# Setting the volume per atom of MnFe2Ni3 (P4/mmm) through the choice of biaxial strain in the (001) plane

We look for the biaxial strain in the (001) plane that brings the volume per atom of MnFe2Ni3 (P4/mmm) to 11.147 Å³, to within 0.010 Å³, with PBE calculations run in VASP. The available settings are -1, -0.5, 0 and +0.5 %, and no others.

We start at +0.5 % and obtain 11.339 Å³. So far the result is too high, and stretching a crystal usually gives it more volume. The search therefore moves to 0 % and obtains 11.270 Å³. The linear estimate from the last two runs is about -0.89 %, so the next run is at -1 %, the closest available setting: 11.145 Å³. That meets the target 11.147 Å³ within the tolerance. Search complete after three runs.